# Adjusting the share of Br replaced by Cl to obtain a chosen band gap for CsCaBr3 (cubic perovskite)

This study searches for the share of Br replaced by Cl that brings the band gap of CsCaBr3 (cubic perovskite) to 4.976 eV, to within 0.020 eV, using PBE calculations in VASP 6.6.1. Only the settings 0, 16.7, 66.7, 83.3 and 100 % were available for the runs.

At 0 %, the first calculation gives a value of 4.384 eV. The opening run sat at one end of the available settings, and the value it produced was too low. The remaining candidates all lie on one side, so 16.7 % comes next. Its result is 4.420 eV.

The result moved toward the target without reaching it, and we continue to 83.3 %, which yields 4.970 eV. This meets the target of 4.976 eV within the tolerance, so the search stops after three runs.